At which biaxial strain in the (0001) plane does the volume per atom of CdHgTeSe (P3m1) come to 31.6 Å³, within 0.1 Å³? Calculations with r2SCAN in VASP answer this. The available settings are limited to -3, -2, -1 and 0 %, and no runs are possible between or beyond them.

A first run at -3 % gives 31.3 Å³. The value so far is too low. Since stretching a crystal usually gives it more volume, the next run moves to -2 %, which gives 31.6 Å³. The run at -2 %, with 31.6 Å³, meets the target of 31.6 Å³. This took two runs in total.